**Screening crystals of space group R3 by mean nearest-neighbour distance**

The aim was to find which of 11 crystals of space group R3 had a mean nearest-neighbour distance of 2.4398 Å, within 0.0300 Å. The mean nearest-neighbour distance was calculated for one candidate at a time with optB88-vdW in SIESTA. For all candidates, the mean atomic mass was known beforehand:

| candidate | mean atomic mass (u) |
|---|---|
| Hg6Se5S | 135.87 |
| V2AgSbO6 | 42.75 |
| TiFeCl6 | 39.55 |
| Zn2SiSnO6 | 37.35 |
| Sc2GaInO6 | 37.04 |
| Cd6Se5S | 91.78 |
| LuAlGa2Se6 | 81.52 |
| LuAlGa2S6 | 53.38 |
| Cd2AsPSe6 | 80.45 |
| LuAlGa2O6 | 43.74 |
| Li2TaVO6 | 34.18 |

Earlier data on crystals of space group R3 linked a higher mean atomic mass with a larger mean nearest-neighbour distance in most cases. This relation, limited to crystals of space group R3, directed the search. For Sc2GaInO6, the first candidate, the result was 2.0376 Å. Since the value fell short of the target, Cd2AsPSe6 was chosen for its higher mean atomic mass of 80.45 u. Its result was 2.4252 Å. This was the crystal sought, and the search for 2.4398 Å ended after two runs.